Out of 9 crystals that contain magnesium, one with a density of 6.08 g/cm³ is wanted, within 0.10 g/cm³. The density of each candidate is calculated separately, with PBE in VASP. The following table gives the mean atomic mass of every candidate. These values are known beforehand.

```
candidate,mean atomic mass (u)
MgMnTe2 (Pmn2_1),83.61
MgAl2O4 (R3m),20.32
Mg3Sn2PbSe6 (C2/m),82.61
Mg3Cu3P4 (P-43m),38.74
Mg2Pb3SeS4 (R3m),87.74
MgTiCl3 (Cmcm),35.70
Mg2CdHg3O6 (P3m1),71.57
CaMgO2 (P4/mmm),24.10
Mg2WB6 (P6/mmm),33.03
```

Among crystals that contain magnesium, a higher mean atomic mass has mostly gone together with a higher density in earlier results, and the search uses this to choose the next candidate. We start with MgTiCl3, which gives 2.71 g/cm³. The result is below the target. We therefore move to a crystal with a higher mean atomic mass, namely Mg3Sn2PbSe6 (82.61 u), which gives 5.51 g/cm³. This is too low, so the next candidate has a higher mean atomic mass: Mg2Pb3SeS4, whose mean atomic mass is 87.74 u. It gives 6.10 g/cm³. This is the crystal the search was looking for.